**A crystal with a chosen minimum direct gap among crystals that contain germanium**

Finding which of the 15 crystals that contain germanium has a minimum direct gap of 0.472 eV, within 0.070 eV, meant calculating the candidates one after the other, which I did with HSE03 in VASP. Before these calculations, the structures were relaxed with rev-vdW-DF2. The table below lists the mean atomic mass of each candidate, which was already known.

\begin{tabular}{lr}
\hline
candidate & mean atomic mass (u) \\
\hline
GeBi4Te7 (P-3m1) & 150.15 \\
Ge3TeSeS (P3m1) & 76.09 \\
GePbO2 (P4/nmm) & 77.96 \\
GeSb2Te4 (R3m) & 118.08 \\
GeSnSb2Te5 (R3m) & 119.21 \\
Ge3SnO4 (Pm) & 50.07 \\
GeSn3Se5S3 (P3m1) & 76.65 \\
GeSn5O6 (P4mm) & 63.51 \\
GeSe (Pnma) & 75.80 \\
GeS (Pnma) & 52.34 \\
GaGe2BiS5 (P3m1) & 64.92 \\
GeSnBi2Te5 (R3m) & 138.59 \\
GeBi2Te2Se2 (R3m) & 129.10 \\
GeSb2Te2Se2 (R3m) & 104.18 \\
Ge2Sb2Te5 (P-3m1) & 114.09 \\
\hline
\end{tabular}

Since earlier results for crystals that contain germanium show that a higher mean atomic mass mostly comes with a smaller minimum direct gap, I let this guide the choice.

I started with GeSnBi2Te5, whose minimum direct gap came out at 0.381 eV. Since the result was below the target, I moved to GeSnSb2Te5, with a lower mean atomic mass of 119.21 u, and got 0.214 eV. The result for GeSnSb2Te5 moved away from the target, against the rule of thumb, so the mean atomic mass is clearly not all that counts. I carried on with the search from there. To bring the value up, the next candidate needed a lower mean atomic mass, so I took GeSb2Te2Se2 (104.18 u), which gave 0.566 eV. A straight line through the last two results puts the target at a mean atomic mass of about 108.19 u. Of the crystals left, Ge2Sb2Te5 comes nearest, at 114.09 u, and it gave 0.404 eV. This is therefore the crystal the search was meant to find, reached after four runs.